Biaxial strain in the (10-10) plane required for a target density in HfRhGe (P-62m)

The biaxial strain in the (10-10) plane at which HfRhGe (P-62m) has a density of 11.69 g/cm³ (tolerance 0.04 g/cm³) is determined from a series of r2SCAN calculations with VASP. Calculations are available only at -3, -1.5, 0, +1.5 and +3 %.

The search begins at 0 % with a result of 12.06 g/cm³. It is known that stretching a crystal usually lowers its density. As the value so far is too high, the search continued with +1.5 %. The result was 11.87 g/cm³. The straight line through the previous two results meets the target at roughly +2.9 %, so the next run is at +3 %, the closest setting available. It gives 11.67 g/cm³. This is within the tolerance of the target, and the search ends.